## Finding the share of Ga replaced by Al that gives YGa2InO6 (R3) the wanted lattice parameter a

Using SevenNet-l3i5+D3(BJ) in SevenNet 0.13.0, we search for the share of Ga replaced by Al that gives YGa2InO6 (R3) a lattice parameter a of 5.339 Å, within 0.005 Å. Only the settings 0, 25, 50, 75 and 100 % were available for the calculations.

The search begins at 0 %, with a result of 5.386 Å.

With the first run at an extreme setting and its value too high, every remaining setting lies on one side of it. Of these, we take 50 % next, and it gives 5.342 Å.

The result is within the tolerance, so the search is complete after two runs in total.